## Energy above the bulk across sheets that contain tungsten: finding a crystal with a set value

The task is to find, among 10 sheets that contain tungsten, a crystal whose energy above the bulk is 0.56 J/m² within 0.01 J/m². Each candidate is computed in turn with CHGNet 0.3.0+D3(BJ) in the chgnet package.

Earlier calculations give the following values of layer spacing for the candidates.

\begin{tabular}{lrr}
\hline
candidate & form & layer spacing (Å) \\
\hline
WMoS4 & 2 layers & 6.1131 \\
WSe2 & 3 layers & 6.4445 \\
W2TeS3 & 2 layers & 6.4594 \\
WMo2S6 & 2 layers & 6.0769 \\
WSeS & 2 layers & 6.2236 \\
WMoSe4 & 4 layers & 6.3974 \\
W2SeS3 & 2 layers & 6.3001 \\
ZnWO4 & 2 layers & 6.1012 \\
WTeSe & 2 layers & 6.6965 \\
W2Se3S & 2 layers & 6.3523 \\
\hline
\end{tabular}

Among sheets that contain tungsten, earlier results show that the energy above the bulk is mostly higher where the layer spacing is larger. This rule guides the search.

To start, we take WSe2, which gives 0.54 J/m². As the value falls short of the target, the next candidate should have a larger layer spacing. This is W2TeS3, at 6.4594 Å, which gives 0.55 J/m². With this crystal the search ends after two runs.